Which biaxial strain in the (110) plane gives CsRbH2 (P4/mmm) a maximum zone-centre phonon frequency without LO shift of 697 cm⁻¹, within 2 cm⁻¹? Each run is a PBEsol calculation in VASP. Only the settings -2.4, -1.2, 0, +1.2 and +2.4 % are open for runs.

The first run, at 0 %, gives 716 cm⁻¹. This is too high, but one point gives no direction. Trying -1.2 %, which gives 726 cm⁻¹.

Drawing a straight line through the last two results gives about +2.3 %. +2.4 % is the nearest setting and yields 698 cm⁻¹. That lies close enough to the target of 697 cm⁻¹, and the search stops here after three runs.